Sought is the biaxial strain in the (0001) plane at which In2SbP (R-3m) has a mean nearest-neighbour distance of 2.839 Å, within 0.001 Å. Calculations with PBEsol in VASP are used. Calculations can be carried out only at 0, +1, +2 and +3 %.

Starting at 0 %, the result is 2.810 Å. It is known that stretching a crystal usually moves its atoms apart. With the current value too low, +2 % was therefore chosen next, and 2.830 Å was obtained. A linear estimate from the last two runs puts the target near +2.9 %. At +3 %, the closest setting available, 2.839 Å is obtained. This result lies within the tolerance of the target value, so no further runs were made.